# Mean nearest-neighbour distance of crystals that contain niobium and selection of a candidate

The aim is to identify which of 11 crystals that contain niobium has a mean nearest-neighbour distance of 2.05 Å, within 0.03 Å. The mean nearest-neighbour distance is calculated for one candidate at a time with AM05 in Quantum ESPRESSO.

For guidance, the mean atomic mass of every candidate, known in advance, is tabulated below.

```
candidate,structure,mean atomic mass (u)
NaNbO3,P4mm,33
TaNbRu2,P4/mmm,119
NbVC2,P-6m2,42
NbAlRu2,Heusler,81
ScNbO4,P-4m2,34
TaNb3N4,P-6m2,64
TiNbN2,P-6m2,42
LiNbO3,R3m,30
NbMn2Al,Heusler,57
NbRu,CsCl type,97
TiNbRu2,P4/mmm,86
```

In earlier results for crystals that contain niobium, the mean atomic mass and the mean nearest-neighbour distance mostly rise together: a higher mean atomic mass goes with a larger mean nearest-neighbour distance. This trend is used in selecting the next candidate. The search begins with NbMn2Al, giving 2.56 Å. As the last result is too high, LiNbO3, with a lower mean atomic mass (30 u), was calculated next and gave 1.90 Å. A straight line through the last two results put the target at a mean atomic mass of about 36 u. Of the remaining candidates, ScNbO4 came nearest (34 u) and gave 2.00 Å. To bring the value up, the next pick had a higher mean atomic mass. It was NbVC2, whose mean atomic mass was 42 u, and the result was 2.06 Å. With this result inside the tolerance, the search among the crystals was concluded after four runs.